For GaN (wurtzite), at which biaxial strain in the (10-10) plane does the density come to 6.09 g/cm³ within 0.01 g/cm³? This is settled by PET-OMAD-S+D3(BJ) calculations in UPET. Only 0, +0.8, +1.6 and +2.4 % are on offer as run settings.

The first run, at 0 %, gives 6.21 g/cm³. +0.8 % was chosen next because stretching a crystal usually lowers its density and the last value was too high. It comes out at 6.15 g/cm³. By a linear estimate the target sits at about +1.60 %, so the next run is at the nearest available setting, +1.6 %. Result: 6.09 g/cm³. This meets the target of 6.09 g/cm³ to within the tolerance, and the search ends.